# Search for a wanted band gap among crystals that contain sulfur

Out of 13 crystals that contain sulfur, one with a band gap of 1.84 eV is wanted, within 0.09 eV. The band gap of each candidate is calculated separately, with PBEsol in the unnamed code. The following table gives the formation energy of the candidates, based on earlier calculations.

| candidate | structure | formation energy (eV/atom) |
|---|---|---|
| MgZn4S5 | R3m | -0.938 |
| Li2AlInSeS3 | P1 | -1.079 |
| GeAs2Te2S2 | Imm2 | 0.005 |
| Zn2Pb2TeSe2S | P3m1 | -0.386 |
| CdHg2Se2S | Cmc2_1 | -0.332 |
| Cu2S | Pn-3m | -0.017 |
| SrMnSO6 | P312 | -1.855 |
| Sc2S3 | C2/m | -1.929 |
| Cu3AsS4 | P-43m | -0.242 |
| Cd2SnS3 | P-3m1 | -0.531 |
| Sn4Te3S5 | R3m | -0.283 |
| Zn3HgTe3S | Pmm2 | -0.381 |
| Zn3CdSe2S2 | R3m | -0.693 |

Since earlier results for crystals that contain sulfur mostly pair a higher formation energy with a smaller band gap, the formation energy of each candidate serves as a guide to its band gap.

A first calculation for Li2AlInSeS3 gives a band gap of 2.63 eV. The result is above the target. We therefore move to a crystal with a higher formation energy, namely Cd2SnS3 (-0.531 eV/atom), which gives 0.00 eV. A linear estimate from the last two results places the target near a formation energy of -0.914 eV/atom. The closest remaining candidate is MgZn4S5 (-0.938 eV/atom), which gives 2.16 eV. From the last two results, a straight line reaches the target at a formation energy of roughly -0.878 eV/atom. The remaining candidate closest to this is Zn3CdSe2S2, at -0.693 eV/atom, and it gives 1.21 eV. The search stops here. Based on the results collected and the rule used for the search, the crystal we are looking for should have a formation energy between -0.938 eV/atom and -0.693 eV/atom, but no candidate that has not yet been tried lies in that interval. The nearest value found was 2.16 eV, for MgZn4S5.